We wish to determine the biaxial strain in the (010) plane that brings the strain normal to the plane of TiVSiGe (Pm) to 0.74 %, to within 0.20 %. The calculations are made in CP2K 2026.2 with LDA. The available settings are limited to -1.6, -0.8, +0.8 and +1.6 %, and the answer must be sought among these.

To begin with, we try +0.8 %, and the result is −0.90 %.

Our result is too low, and we use what is known to decide the next step. As a crystal that is stretched in a plane usually gets thinner across it, the appropriate setting is −0.8 %. With it we obtain 0.86 %.

Since this value is close enough to the target of 0.74 %, the search is complete. It took two runs.

Interpolating between the calculated points, we expect exactly 0.74 % at about −0.691 %.